This search looks for the pressure that brings the lattice parameter c of ZnO (wurtzite) to 5.162 Å within 0.007 Å. All runs use PBE in VASP 6.6.1. Runs are possible at 0, 4, 8 and 12 GPa only, so the answer has to be one of these settings.

The search begins at 0 GPa, with a result of 5.306 Å. The value so far is too high. Since pressure usually shortens the lattice parameters, the next setting is 4 GPa, which gives 5.253 Å.

A straight line through the last two runs reaches the target at about 10.9 GPa. The nearest available setting is 12 GPa, which gives 5.165 Å. With this value inside the tolerance, the search stops after three runs.

Below, the runs are collected in the order in which they were performed.

```
pressure (GPa)  c (Å)
0               5.306
4               5.253
12              5.165
```